Target: a lattice parameter c of 4.0266 Å for Ti3NiSi4 (Pmm2), within 0.1000 Å. Variable: pressure. Method: PBE in the unnamed plane-wave code. The settings at which a run can be performed are 0, 4, 8 and 16 GPa, and no intermediate values are available.

A first calculation at 0 GPa gives 4.5984 Å. The current value is too high. Since pressure usually shortens the lattice parameters, the next run moves to 4 GPa, which gives 4.5117 Å.

The previous step went the right way but fell short. At 8 GPa, further along, the result is 4.4351 Å. Still short of the target, so the setting is pushed further to 16 GPa. Result: 3.7188 Å. Final state of the search: no setting within the tolerance. The results for the neighbouring settings 8 GPa and 16 GPa enclose 4.0266 Å. Of the two, 16 GPa comes closest, at 3.7188 Å. The straight-line estimate for reaching the target is about 12.6 GPa.